Using rigid-ion Morse in LAMMPS, we look for the biaxial strain in the (010) plane at which the in-plane stress of Mg2Zn3O5 (Imm2) comes to −2.8 GPa, with a tolerance of 0.6 GPa. The calculations are possible at -3, -1.5, +1.5 and +3 % and at no other setting.

The search starts at +1.5 %, where the result is 3.2 GPa.

So far the result is too high. We know that more stretching needs more tensile stress. This points to −3 %, which yields −5.6 GPa.

We fit a straight line to the last two runs and find the target at roughly −1.6 %. Running at −1.5 %, the nearest available setting, gives −3.0 GPa.

This meets the target of −2.8 GPa within the tolerance, and the search finishes after three runs.